The question here is which pressure gives CdF2 (fluorite) a density of 7.11 g/cm³, within 0.07 g/cm³, and we settled it with PBEsol calculations in the unnamed plane-wave code. The available runs are restricted to -2, -1, 0, 0.9, 2.1, 4.5, 9, 15, 22.5 and 30 GPa, and intermediate settings were not computed.

We started at 0 GPa, which gives 6.40 g/cm³.

Given that pressure raises the density, a value that is too low points toward 9 GPa, and the run there gave 6.87 g/cm³.

From a straight line through the two latest points, the target should lie at about 13.60 GPa. The closest setting, 15 GPa, gives 7.12 g/cm³.

That is close enough to the target, 7.11 g/cm³, and the search stops here after three runs.